# Screening crystals that contain sulfur for a chosen minimum direct gap

Among 11 crystals that contain sulfur, we look for a minimum direct gap of 6.25 eV within 0.07 eV. Candidates are run one after another, with PBEsol in VASP.

The table lists the known mean atomic mass of every candidate.

```
candidate          mean atomic mass (u)
Zr2HfTiS8 (I-42m)                 55.44
MgPb2Se2S (Immm)                 104.78
LaCuS2 (R-3m)                     66.64
Y2CdS4 (spinel)                   59.78
Pb6SeS5 (P-6m2)                  123.54
CaSO4 (Pmn2_1)                    22.69
CuAg2C3S3N3 (Cm)                  37.79
Mg5PbSe3S3 (Cm)                   55.15
SrLi2SnS4 (I-42m)                 43.56
ZrS2 (I-42d)                      51.78
ZnCd4Se3S2 (Imm2)                 81.61
```

Among crystals that contain sulfur, mean atomic mass and minimum direct gap mostly move in opposite directions: a higher mean atomic mass tends to mean a smaller minimum direct gap. This guides our choice. First candidate: Zr2HfTiS8, with 0.65 eV. Below target. CaSO4 has a lower mean atomic mass, 22.69 u, and gives 6.25 eV. This is the crystal we wanted. We stop here.